Finding the pressure that gives TiNb3O8 (Immm) a target density

We want to find the pressure at which TiNb3O8 (Immm) has a density of 5.69 g/cm³, to within 0.02 g/cm³, using PBEsol in VASP 6.6.1. Only the settings 0, 4, 8 and 16 GPa are available for runs, so the search is limited to these.

A first run at 0 GPa comes out at 5.54 g/cm³. Our current value is too low. Physics points the way here: pressure raises the density. Following that, we moved to 4 GPa and obtained 5.63 g/cm³. Drawing a straight line through the last two results puts the target near 6.7 GPa, so we run at 8 GPa, the closest setting available, and get 5.72 g/cm³. No available setting gives a result within the tolerance. The target, 5.69 g/cm³, falls between what 4 GPa and 8 GPa produce, and these two are neighbours in the range. Of them, 8 GPa comes closest at 5.72 g/cm³. Interpolating linearly between the two results puts the target at roughly 6.7 GPa.